Finding the strain along [001] under uniaxial stress at which Si3Ge (Cmcm) reaches a target volume per atom

Target: a volume per atom of 21.35 Å³ for Si3Ge (Cmcm), within 0.02 Å³. Setting to vary: strain along [001] under uniaxial stress. Each value is calculated with MACE-MPA-0 in MACE. The setting is limited to a fixed set. It can take 0, +1.5, +3 and +4.5 %, and nothing in between.

First run: 0 %. Result: 21.06 Å³. So far the value is too low. Physics helps here: stretching a crystal usually gives it more volume. The next run therefore uses +3 % and gives 21.36 Å³. This is within the tolerance. The search ends after two runs. Between the runs, an interpolation puts exactly 21.35 Å³ at about +2.90 %.